Screening crystals of space group Pmm2 by band gap

Which of 13 crystals of space group Pmm2 has a band gap of 1.41 eV, to within 0.08 eV? The band gap is calculated with HSE06@PBE in GPAW 26.7.0, one candidate at a time. Relaxation of the structures was done first, with PBE.

Below are the candidates and their already known mean atomic mass.

\begin{tabular}{lr}
\hline
candidate & mean atomic mass (u) \\
\hline
AuSn2PO6 & 56.1 \\
AlGaIn2As3P & 72.8 \\
Al2GaInN4 & 36.8 \\
ZnCd3Se4 & 89.8 \\
Ga4SbAsP2 & 67.2 \\
Mg2Zn2Te3Se & 80.1 \\
MgZn3O4 & 35.6 \\
MgZn3Se4 & 67.0 \\
MgZn3Te4 & 91.4 \\
BaPbPI & 125.6 \\
Cd4TeSe2S & 95.9 \\
Sr2NbBiO6 & 57.3 \\
MgZn3S4 & 43.6 \\
\hline
\end{tabular}

Earlier results suggest a rule for crystals of space group Pmm2. Those with a higher mean atomic mass mostly show a smaller band gap, and the next candidate is picked accordingly. For Cd4TeSe2S, the first candidate, the band gap is 1.00 eV. Since the value is too low, Mg2Zn2Te3Se is chosen for its lower mean atomic mass of 80.1 u. Its result is 2.01 eV. Joining the last two points with a straight line gives a mean atomic mass near 89.5 u. ZnCd3Se4, with 89.8 u, is nearest among the rest and gives 1.37 eV. Having found the crystal that meets the target, the search stops after three runs.